## Band gap of crystals that contain hydrogen: search for a set value

Target: a band gap of 1.39 eV within 0.20 eV. Candidates: 13 crystals that contain hydrogen. Calculations: r2SCAN+D3(BJ), GPAW, one at a time. Earlier calculations give the following values of mean nearest-neighbour distance for the candidates.

```
candidate,mean nearest-neighbour distance (Å)
K2CdH2Br2 (P4/mmm),2.5770
RbH (rock salt),2.9621
HBr (I4mm),1.4315
Ca2H2BrCl (P4mm),2.5103
CsH (rock salt),3.1549
NaHF2 (R-3m),1.4216
KNaH2 (P4/mmm),2.6187
ScHO2 (Pnma),1.4472
HBr (rock salt),2.4195
ZnCdB4H16 (Cmm2),1.2796
CsRbH2 (P4/mmm),3.0694
Na4HF3 (Pm-3m),2.3053
HBr (P6_3/mmc),1.9400
```

In earlier results for crystals that contain hydrogen, the band gap is mostly smaller where the mean nearest-neighbour distance is larger. This is used to select among the candidates.

1. The first candidate is K2CdH2Br2. Its band gap: 0.82 eV.
2. Below the target, so the choice moves to a smaller mean nearest-neighbour distance. HBr (rock salt) (2.4195 Å) gives 0.00 eV.
3. Against the rule of thumb, HBr (rock salt) moved the result away from the target. Mean nearest-neighbour distance alone does not decide, and the search goes on. Since the last result is too low, the next candidate has a smaller mean nearest-neighbour distance: HBr (P6_3/mmc), at 1.9400 Å, giving 1.46 eV.

This crystal is the one sought, and the search ends.